For W2Se3S (P3m1), which biaxial strain in the (0001) plane gives a volume per atom of 18.907 Å³? Within 0.040 Å³ is close enough. Calculations with PBE+D3(BJ) in GPAW will tell. We can only run the calculations at -0.75, 0, +0.75 and +1.5 %.

At +0.75 %, the starting point, the value is 19.396 Å³. The result so far is too high. Physics gives a guide here: stretching a crystal usually gives it more volume. Following it, we choose -0.75 % and obtain 18.927 Å³. The target is met, so the search finishes.